### Searching hydrogen interstitials in crystals that contain sulfur for a given defect formation energy

The aim is to find, among 14 hydrogen interstitials in crystals that contain sulfur, one with a defect formation energy of 1.5 eV (tolerance 0.1 eV). Each candidate is calculated in turn with PET-OMat-S+D3(BJ) in UPET.

The maximum shift of a host atom of each candidate is known from earlier calculations:

| candidate | crystal structure | defect | max. shift of a host atom (Å) |
|---|---|---|---|
| TiSnSe3S | P3m1 | H interstitial, cell of 25 atoms | 0.2 |
| W4Se7S | P3m1 | H interstitial, cell of 37 atoms | 0.0 |
| HfS2 | CdI2 type | H interstitial, cell of 28 atoms | 0.1 |
| Mo4Se7S | P3m1 | H interstitial, cell of 37 atoms | 0.0 |
| HfSnS4 | Imma | H interstitial, cell of 25 atoms | 0.2 |
| AlIn3S6 | R3 | H interstitial, cell of 31 atoms | 0.3 |
| ZnS | P4_2/mnm | H interstitial, cell of 33 atoms | 0.7 |
| W2SeS3 | P3m1 | H interstitial, cell of 25 atoms | 0.0 |
| K3NaS2O8 | P-3m1 | H interstitial, cell of 29 atoms | 1.0 |
| Ga8Se7S | P3m1 | H interstitial, cell of 49 atoms | 0.5 |
| GaIn3Se3S | P3m1 | H interstitial, cell of 33 atoms | 0.6 |
| Rb2S | Pnma | H interstitial, cell of 25 atoms | 0.2 |
| Sn2SeS3 | P3m1 | H interstitial, cell of 25 atoms | 0.1 |
| Ti2Ge2SeS | P4mm | H interstitial, cell of 25 atoms | 0.2 |

Earlier results for hydrogen interstitials in crystals that contain sulfur show that those with a larger maximum shift of a host atom mostly have a higher defect formation energy. That guides the choice here. The H interstitial in HfSnS4 first: 0.0 eV. Too low. Moving to a larger maximum shift of a host atom, I ran the H interstitial in ZnS (maximum shift of a host atom 0.7 Å) and got 1.5 eV. This crystal meets the target within the tolerance. Total: two runs.